The aim here is to find the pressure at which the lattice parameter a of NbN (rock salt) reaches 4.436 Å, within 0.001 Å. This is done with calculations using r2SCAN in VASP 6.6.1. Calculations can only be carried out at the following settings: 0, 1.5, 3 and 4.5 GPa.

A first run is made at 4.5 GPa, and it gives 4.430 Å. The current result is too low. From physics it is known that pressure usually shortens the lattice parameters. Following this, the next run used 3 GPa and gave 4.436 Å. This is within the tolerance of the target, so the search ends here.